Goal: the biaxial strain in the (0001) plane at which the minimum direct gap of CaMg2Sb2 (P-3m1) reaches 1.35 eV, within 0.03 eV. Calculations use HSE06@PBE in GPAW 26.7.0. The crystal structures were relaxed beforehand with PBEsol. The choice is limited to 0, +1, +2 and +3 %. Runs at other settings are not possible.

Run 1, at 0 %: 1.99 eV. An extreme setting was used for the first run. The value it gave was too high. The search can only move one way from there. +1 % came next. It gave 1.77 eV. A straight line through the last two runs reaches the target at about +2.9 %. The nearest available setting is +3 %. It gives 1.37 eV. This is within the tolerance. The search ends here.